# Finding the share of Si replaced by Al that gives ZrTiSi2Ge2 (C2) the wanted lattice parameter c

Using PBEsol in the unnamed plane-wave code, we look for the share of Si replaced by Al at which ZrTiSi2Ge2 (C2) has a lattice parameter c of 5.1091 Å, give or take 0.0020 Å. Calculations are only available at the following settings: 0, 8.33, 12.5 and 25 %.

We start at 12.5 %, which gives 5.0940 Å.

The result is too low, and with just one run the direction is unclear. We therefore try 25 %, which gives 5.1082 Å. That is inside the tolerance for a target of 5.1091 Å, so we stop after two runs.